Screening films that contain indium for a crystal with a given ionisation energy

Which of 12 films that contain indium has an ionisation energy of 5.370 eV, within 0.070 eV? We answer this by calculating candidates one by one with r2SCAN in GPAW.

The following table gives the band gap of the candidates, as found in earlier calculations.

| candidate | crystal structure | film | band gap (eV) |
|---|---|---|---|
| GaIn2Sb2As(010) | Imm2 | 13.3 Å | 0.3 |
| GaIn3Sb2As2(010) | Cm | 11.0 Å | 0.8 |
| Ga3In2Sb5(100) | Imm2 | 4.4 Å | 1.3 |
| NbInO4(001) | P2/c | 5.1 Å | 3.1 |
| AlInSbP(11-20) | P3m1 | 8.5 Å | 1.6 |
| In3SbAsP(010) | Imm2 | 4.4 Å | 1.3 |
| InAs(11-20) | wurtzite | 8.6 Å | 1.4 |
| InSb(110) | zinc blende | 9.4 Å | 1.0 |
| In5Sb3P2(100) | Imm2 | 4.4 Å | 1.6 |
| Al2InBP4(11-20) | P3m1 | 5.6 Å | 0.6 |
| AlIn2As3(010) | Imm2 | 12.6 Å | 1.3 |
| ZnIn2Se4(101) | I-42m | 5.1 Å | 1.7 |

The choice is guided by a trend seen in earlier results for films that contain indium: a larger band gap mostly comes with a higher ionisation energy.

The search opens with ZnIn2Se4(101), whose ionisation energy is 6.496 eV.

The value lies above the target, so the next candidate should have a smaller band gap. We choose Al2InBP4(11-20) (0.6 eV) and obtain 5.251 eV.

Joining the two most recent results by a straight line, the target should lie at a band gap of roughly 0.7 eV. We therefore try GaIn3Sb2As2(010) (0.8 eV) and obtain 4.916 eV.

Here the rule of thumb fails: GaIn3Sb2As2(010) lies further from the target, which shows that the band gap is not the only factor. Since the result is too low, we move to Ga3In2Sb5(100), whose band gap of 1.3 eV is larger. Its result is 5.066 eV.

The result is too low. Following the rule of thumb, we pick AlInSbP(11-20), which has a larger band gap of 1.6 eV, and obtain 5.378 eV.

The result agrees with 5.370 eV within the tolerance, so this is the crystal that was sought.